## Screening of crystals of four elements for a target minimum direct gap

mBJ calculations in VASP are used to identify, among 12 crystals of four elements, a crystal whose minimum direct gap equals 0.95 eV within 0.10 eV. One candidate is calculated at a time. The crystal structures were not relaxed in these calculations but taken from a prior relaxation with r2SCAN.

The candidates are listed below together with their known mean atomic masses.

| candidate | structure | mean atomic mass (u) |
|---|---|---|
| Cu2B2SeS3 | C2 | 40.48 |
| ScAl2BiO6 | P-3m1 | 40.39 |
| La2LuAlO6 | P-6m2 | 57.58 |
| Al2Ga2Sb3As | R3m | 79.20 |
| Li4GeCO6 | C2 | 17.37 |
| Sr2HfTiO6 | P4/mmm | 49.76 |
| NaScW2O8 | I-4 | 46.97 |
| ScAlGa2O6 | Cm | 30.74 |
| AlInCd2O5 | P6_3/mmc | 49.62 |
| NbAlPb2O6 | Amm2 | 63.03 |
| HfTiSi2O8 | P2 | 34.21 |
| ZnCdW2O8 | P2 | 56.12 |

Earlier results for crystals of four elements show that a higher mean atomic mass mostly goes with a smaller minimum direct gap, and this trend is used to guide the choice of candidates. For La2LuAlO6, chosen as the starting candidate, the minimum direct gap is found to be 5.19 eV. A higher mean atomic mass is sought next because the value is too high, and Al2Ga2Sb3As, with a mean atomic mass of 79.20 u, gives 0.96 eV. The target of 0.95 eV is thus met by this crystal, and no further candidates were examined.